Among 13 crystals of space group Pm, one with a bulk modulus of 73.34 GPa within 8.00 GPa is sought. PET-MAD-S 1.6 calculations in UPET 0.3.1, one candidate at a time.

The volume per atom of the candidates, from earlier calculations:

| candidate | volume per atom (Å³) |
|---|---|
| In2BSb2As | 26.53 |
| AlGa2InSb2As2 | 27.22 |
| ZrHfTiRuN4 | 10.69 |
| Cd4TeSeS2 | 28.49 |
| ZrHf3SiCN2 | 13.78 |
| Al3GaSb2AsP | 25.32 |
| Al3Ga3Au2Ir2 | 16.52 |
| Mg3In3SiGe | 22.73 |
| Ti4NbRuC3N3 | 10.13 |
| Si5Ge6Sn | 22.50 |
| Al6Sb3As2P | 25.64 |
| Ti2TaNbSi8 | 14.38 |
| AlGaPN | 15.21 |

Among crystals of space group Pm, those with a larger volume per atom have mostly had a lower bulk modulus in earlier results, which guides the search.

Starting with AlGaPN: bulk modulus 115.11 GPa.

The result is too high, which points to a larger volume per atom. The next candidate is therefore Si5Ge6Sn, with a volume per atom of 22.50 Å³, and it gives 73.08 GPa.

Match found after two runs: this crystal meets 73.34 GPa within tolerance.